Looking for the strain along [0001] under uniaxial stress that gives Y2Te2O (P-6m2) the wanted minimum direct gap

This search looks for the strain along [0001] under uniaxial stress that brings the minimum direct gap of Y2Te2O (P-6m2) to 1.17 eV (tolerance 0.03 eV). Calculations use r2SCAN in VASP 6.6.1. The available settings are limited to -2, -1, 0, +1 and +2 %, and the answer must be sought among these.

At 0 % the first run comes out at 1.30 eV. That is too high, and one run doesn't show which way to go, so we tried -2 % next. It gives 1.54 eV. Drawing a straight line through the last two points puts the target near +1.1 %. So next is +1 %: 1.17 eV. That is within the tolerance, so the search stops here after three runs.